The question here is at which strain along [100] under uniaxial stress the minimum direct gap of NaGaSi2O6 (C2/c) reaches 5.921 eV, within 0.007 eV. Calculations with HSE06@PBE in GPAW 26.7.0 are used to answer it. All structures were first relaxed with PBE and then used as they were. Calculations are available only at the following settings: 0, +0.75, +1.5 and +2.25 %.

A first calculation at 0 % yields 6.017 eV.

Starting at the limit of the range, the first run gave too high a value. The remaining settings all lie on one side of it. Of these, +1.5 % comes next. Its run gives 5.921 eV.

This is within the tolerance, so the search ends here after two runs.